Target band gap 2.895 eV, tolerance 0.100 eV, among 12 films that contain gadolinium. Calculations one candidate at a time, PBEsol in the unnamed plane-wave code.

Earlier calculations give the following mean nearest-neighbour distance for the candidates.

\begin{tabular}{lrrr}
\hline
candidate & crystal structure & film & mean nearest-neighbour distance (Å) \\
\hline
Gd2SeO2(10-11) & P-3m1 & 9.0 Å & 2.3168 \\
LiGdSe2(11-20) & R-3m & 8.1 Å & 2.6198 \\
LaGdPt6(111) & – & 9 Å, La at the surface & 2.8272 \\
GdY5(010) & Amm2 & 3.6 Å & 3.3750 \\
Gd2SO2(0001) & – & 12 Å, S at the surface & 2.4363 \\
Eu3Gd2O5(110) & – & 9 Å, Gd at the surface & 2.3679 \\
GdGaO3(001) & C2/m & 11.6 Å & 1.9422 \\
Gd10Y5Au3Te12(001) & – & 9 Å, Gd at the surface & 2.9287 \\
Gd2O3(0001) & P-3m1 & 17.5 Å & 2.2975 \\
GdScO3(11-20) & – & 7 Å, Sc at the surface & 2.0526 \\
GdGa2InO6(100) & – & 13 Å, Gd at the surface & 1.9033 \\
GdNbO4(101) & I4\_1/a & 4.7 Å & 1.9503 \\
\hline
\end{tabular}

Among films that contain gadolinium, those with a larger mean nearest-neighbour distance have mostly had a smaller band gap in earlier results. The choice follows this trend.

Run 1: GdY5(010). Result 0.000 eV. Being below the target, this result points to a crystal with a smaller mean nearest-neighbour distance. Gd2O3(0001), whose mean nearest-neighbour distance is 2.2975 Å, gives 2.975 eV. That matches the target within tolerance. The search ends with this crystal.